The question here is at which biaxial strain in the (11-20) plane the minimum direct gap of Zn5CdSeS5 (P3m1) reaches 1.102 eV, within 0.010 eV, and calculations with PBE in GPAW are used to answer it. Runs are possible at no settings other than -2, -1, 0, +1 and +2 %, so the question can be answered only to within the spacing of this set.

The search opens with a run at 0 %, which gives 1.214 eV. This is too high, and since a single run does not show which way to go, a second run is made at +2 %. It gives 0.981 eV. A linear estimate from the last two results places the target at about +1.0 %, so the next run is made at +1 %, the closest setting available, and gives 1.100 eV. This meets the target 1.102 eV within the tolerance, which concludes the search after three runs.